Screening crystals of space group P3m1 for a target density of states near the Fermi level

This search looks among 9 crystals of space group P3m1 for one with a density of states near the Fermi level of 0.129 states/eV per atom, within 0.020 states/eV per atom. Candidates are calculated one by one with PBEsol in VASP.

Earlier calculations give the volume per atom of each candidate. The table lists these values.

```
candidate   volume per atom (Å³)
InCuAuBi                    21.4
Co2NCl                      12.3
CrWMoN3                      9.4
TaNb3CN3                    13.0
Co2SO                       12.1
AlCuAgIr                    14.2
NiPd2RuSi2                  13.0
Al5NiCuPt2                  16.2
GaInSbAs                    28.4
```

Earlier results for crystals of space group P3m1 show a trend. Those with a larger volume per atom mostly have a lower density of states near the Fermi level. We use this to guide the choice.

Al5NiCuPt2 is the first candidate. It gives 0.501 states/eV per atom. This is too high, so the next candidate has a larger volume per atom: InCuAuBi, with 21.4 Å³. It gives 0.320 states/eV per atom. A linear estimate from the last two results gives a volume per atom of about 26.9 Å³. The closest remaining candidate is GaInSbAs, at 28.4 Å³. It gives 0.119 states/eV per atom. The result is close enough to the target of 0.129 states/eV per atom. This crystal is the answer, found after three runs.